### Pressure as a means of setting the volume per atom of Li2TaNbO6 (P4/m)

Using VASP with PBEsol, we determine the pressure at which the volume per atom of Li2TaNbO6 (P4/m) comes to 10.870 Å³, allowing a tolerance of 0.030 Å³. Runs are limited to 0, 2, 4, 6 and 8 GPa, and no intermediate settings are available.

We begin at 0 GPa, which gives 11.266 Å³. Physically, pressure lowers the volume per atom. As the value so far is too high, the next run was made with 2 GPa, which yields 11.123 Å³.

The last two results define a straight line that meets the target at about 5.5 GPa. At 6 GPa, the nearest setting available, the value is 10.868 Å³. With this, the target of 10.870 Å³ is met within the tolerance, and the search stops here.